**Finding the pressure at which W2Mo2Se5S3 (P3m1) reaches a wanted lattice parameter a**

For W2Mo2Se5S3 (P3m1), we ask which pressure gives a lattice parameter a of 3.1667 Å, with a tolerance of 0.0030 Å, and answer it with LDA runs in SIESTA. Runs can be performed at 0, 2, 4, 6 and 8 GPa, but not at any intermediate setting.

A first run at 8 GPa gives 3.1520 Å.

The value we have is too low, and pressure usually shortens the lattice parameters. This places the next run at 4 GPa, which returns 3.1823 Å.

A linear estimate from the last two results points to about 6.1 GPa, so we run at 6 GPa and obtain 3.1669 Å.

This lies within the tolerance, which completes the search.